### Which share of W replaced by Ta yields the wanted lattice parameter a in WB (I4_1/amd)

Which share of W replaced by Ta gives WB (I4_1/amd) a lattice parameter a of 3.1307 Å? A deviation of up to 0.0007 Å is accepted. The lattice parameter a is calculated with r2SCAN in the unnamed plane-wave code. The choice of setting is limited to 0, 5, 12.5 and 25 %.

The first run, at 25 %, gives 3.1424 Å. The result is too high, and the first run sat at the edge of the range. So only one direction is left. Running 5 % gives 3.1311 Å. That is within the tolerance, so no further run is needed. Total: two runs.